The task was to find the pressure that brought the lattice parameter c of TiRuO3 (R3c) to 15.1393 Å, within 0.0020 Å. Each run was a PBEsol calculation done in Quantum ESPRESSO. We could only run calculations at 0, 2.5, 5 and 10 GPa, so we limited the search to these settings.

The first run, at 0 GPa, gave 15.1491 Å. At this point the value was too high. We knew that pressure usually shortens the lattice parameters, so we chose 5 GPa as the next setting, on the side that this pointed to. It gave 15.1286 Å.

Using a linear estimate from the last two runs, we expected the target at about 2.4 GPa. The run at 2.5 GPa, the nearest available setting, gave 15.1389 Å. That result fell within the tolerance of the target, and we ended the search after three runs.